The target is a band gap of 5.3 eV, with a tolerance of 0.2 eV, among 12 crystals of three elements. Each candidate is calculated separately with HSE03 in VASP 6.6.1. The crystal structures were relaxed with PBE beforehand, and these calculations use those geometries. For each candidate the mean atomic mass is already available, as listed here.

| candidate | structure | mean atomic mass (u) |
|---|---|---|
| HfTiO4 | Pc | 48 |
| BaTi2O5 | C2/m | 39 |
| CeHfO4 | P4/mmm | 64 |
| CuAg3Cl4 | P-43m | 66 |
| TiSiO4 | P2 | 23 |
| CoIrSi2 | P2_1 | 77 |
| Al4Sb3P | P-43m | 63 |
| SnSiO4 | P6_3mc | 35 |
| Si3Ge3N8 | P-6 | 30 |
| Rb2ZrF6 | P-3m1 | 42 |
| In2SbP | P3m1 | 96 |
| MgSnN2 | P3m1 | 43 |

In earlier results for crystals of three elements, the mean atomic mass and the band gap mostly move in opposite directions. A higher mean atomic mass therefore points to a smaller band gap, and that guides the choice.

I started with CoIrSi2 and got a band gap of 0.0 eV. That is too low, so the next pick has a lower mean atomic mass: SnSiO4, with 35 u. It gives 4.3 eV. A straight line through the last two results puts the target at a mean atomic mass of about 25 u. Of the remaining candidates, TiSiO4 comes closest with 23 u, and it gives 5.2 eV. The value is acceptably close to 5.3 eV, which makes this crystal the answer.